# Selecting crystals of space group R-3m by band gap

Among 11 crystals of space group R-3m, the target is a band gap of 1.932 eV to within 0.080 eV. Calculations use PBE in Quantum ESPRESSO 7.5 and treat one candidate at a time.

Earlier calculations already provide the formation energy for each candidate. These values are:

```
candidate   formation energy (eV/atom)
Al3Ni2                           -0.12
SnPbCl4                          -1.11
Al2Cu5Pt                         -0.27
CsAgF2                           -1.74
Al2CS                            -0.39
Al4C3                            -0.14
InP                              -0.14
TiIn                              0.00
Ti2O3                            -2.54
Al4Ni2AgRu                       -0.49
Sc2In3N5                         -0.56
```

For crystals of space group R-3m, earlier results indicate that the band gap is mostly smaller where the formation energy is higher. The choice of candidates follows this trend.

Candidate 1, Al2Cu5Pt, yields 0.000 eV.

That is too low, so a crystal with a lower formation energy comes next: CsAgF2, with a formation energy of -1.74 eV/atom. It gives 1.982 eV.

With this result the crystal in question is found, after two runs.